Finding the biaxial strain in the (001) plane that gives ZrHfN2 (P4/mmm) a chosen Fermi velocity

Which biaxial strain in the (001) plane gives ZrHfN2 (P4/mmm) a Fermi velocity of 9.862 ×10⁵ m/s, within 0.010 ×10⁵ m/s? To find out, we calculate the Fermi velocity with PBEsol in GPAW at several settings. The choice is restricted to 0, +0.8, +1.6 and +2.4 %, since these are the only settings at which a run can be made.

At +0.8 %, the starting point, the result is 10.031 ×10⁵ m/s. The value is too high, but from one run we cannot tell the direction. So we try +1.6 %, which gives 9.939 ×10⁵ m/s.

Drawing a straight line through the last two results, we expect the target at roughly +2.27 %. We run at +2.4 %, the closest available setting, and obtain 9.866 ×10⁵ m/s. This is within the tolerance, and the search ends here after three runs.

All of these runs are gathered in the table that follows, listed in the order in which they were done.

| strain (%) | mean Fermi velocity (×10⁵ m/s) |
|---|---|
| 0.8 | 10.031 |
| 1.6 | 9.939 |
| 2.4 | 9.866 |